Finding the biaxial strain in the (0001) plane for a target mean nearest-neighbour distance in Cd2SeS (R3m)

At which biaxial strain in the (0001) plane does the mean nearest-neighbour distance of Cd2SeS (R3m) come to 2.548 Å, within 0.001 Å? This is answered with calculations in SevenNet 0.13.0, using SevenNet-l3i5+D3(BJ). Runs can be carried out at -3, -2, -1 and 0 % and at no other settings.

The first setting tried is 0 %. The calculation gives 2.569 Å. The current value is too high. From physics, stretching a crystal usually moves its atoms apart. The search therefore moves to -2 %. This run gives 2.555 Å. A straight line through the last two runs reaches the target at about -3.0 %. The nearest available setting is -3 %. It gives 2.548 Å. The result falls inside the tolerance. The search is complete.

The following table collects every run described so far. The rows follow the order of the calculations.

<table>
<tr><th>strain (%)</th><th>mean nearest-neighbour distance (Å)</th></tr>
<tr><td>0</td><td>2.569</td></tr>
<tr><td>-2</td><td>2.555</td></tr>
<tr><td>-3</td><td>2.548</td></tr>
</table>